PBE calculations in GPAW locate the biaxial strain in the (110) plane that gives FeCoMo4B4 (P4/m) an in-plane stress of −5.832 GPa, within 1.000 GPa. The setup permits calculations at -2, -1, +1 and +2 % and at no other settings.

We start at +2 % and obtain 10.626 GPa. The current result is too high, and more stretching needs more tensile stress. The search therefore tries +1 % next and obtains 5.534 GPa.

A linear estimate from the last two results points to roughly −1.2 %, so the next run goes to −1 %, the closest available setting, and returns −5.964 GPa. This meets the target: −1 % gives −5.964 GPa, after three runs.